The biaxial strain in the (0001) plane at which Ti2GeC (P6_3/mmc) reaches a target basal-plane phonon-limited resistivity at 300 K

The task: find the biaxial strain in the (0001) plane at which Ti2GeC (P6_3/mmc) has a basal-plane phonon-limited resistivity at 300 K of 15.7 μΩ cm, to within 0.1 μΩ cm. We compute with PBEsol in the unnamed plane-wave code. Runs are possible at 0, +1, +2 and +3 %, and at no other setting.

The search begins at +2 %, which gives 16.1 μΩ cm. The value is too high. A single run cannot show the direction, so a second run at +3 % follows and gives 17.4 μΩ cm. That moves away from the target, so the next run is at +1 %, in the opposite direction, and yields 15.6 μΩ cm. That is close enough to the target 15.7 μΩ cm, and the search ends. It takes three runs in total. Interpolating between the runs, exactly 15.7 μΩ cm would occur at about +1.20 %.

All runs from the steps above appear below, in the order of calculation.

```
strain (%)  basal-plane phonon-limited resistivity at 300 K (μΩ cm)
2                                                              16.1
3                                                              17.4
1                                                              15.6
```